Which of 11 crystals of space group P4/mmm has a volume per atom of 22.4 Å³, within 0.8 Å³? We calculate the volume per atom for one candidate at a time, with PBEsol in VASP 6.6.1.

Each candidate's mean atomic mass is known in advance. It is listed below.

```
candidate	mean atomic mass (u)
LaBi	174
LaAl2Ru2Si	71
LaAgS2	78
LiBi	108
BeI2	88
LaYH6	29
TaNbO6	46
AlBH6	5
CaScBr5	69
InGeCl5	52
FePt	125
```

Among crystals of space group P4/mmm, a higher mean atomic mass mostly goes with a larger volume per atom. Earlier results show this. It guides our choice.

Our first choice is LaAl2Ru2Si. The calculated volume per atom is 18.8 Å³. This lies below the target. So we move to a higher mean atomic mass. BeI2 has 88 u and gives 34.2 Å³. Linear estimate puts the mean atomic mass at about 75 u, so LaAgS2 (78 u) is next. It gives 22.8 Å³. The result is close enough to 22.4 Å³, and the search stops here.